### Which of the films that contain molybdenum reaches a wanted density of states near the Fermi level

Using PBE in Quantum ESPRESSO, I calculate the density of states near the Fermi level of 8 films that contain molybdenum one at a time until one gives 0.592 states/eV per atom within 0.010 states/eV per atom. Earlier calculations provide the mean nearest-neighbour distance for each candidate, as follows.

| candidate | crystal structure | film | mean nearest-neighbour distance (Å) |
|---|---|---|---|
| NbMo(010) | Cmmm | 18.4 Å | 2.76 |
| TiAl4Mo(100) | P2/m | 12.2 Å | 2.67 |
| TiMoSi2(100) | Pmn2_1 | 7.9 Å | 2.45 |
| HfMo(010) | Cmmm | 12.3 Å | 2.77 |
| TiMoC2(001) | – | 9 Å, Mo at the surface | 2.07 |
| MoN(10-10) | P6_3/mmc | 7.4 Å | 2.12 |
| WMoN2(11-20) | P6_3/mmc | 7.2 Å | 2.11 |
| MoB4(110) | Immm | 10.2 Å | 1.83 |

In earlier results for films that contain molybdenum, the density of states near the Fermi level mostly rises with the mean nearest-neighbour distance, so a larger mean nearest-neighbour distance points to a higher density of states near the Fermi level. I picked candidates on that basis.

Starting with TiMoC2(001), I obtain a density of states near the Fermi level of 0.546 states/eV per atom. That is too low, so I take a crystal with a larger mean nearest-neighbour distance next: MoN(10-10), with 2.12 Å. It gives 0.619 states/eV per atom. To bring the value down, I pick WMoN2(11-20), with a smaller mean nearest-neighbour distance (2.11 Å), and get 0.586 states/eV per atom. So this crystal is the one I was looking for, found after three runs.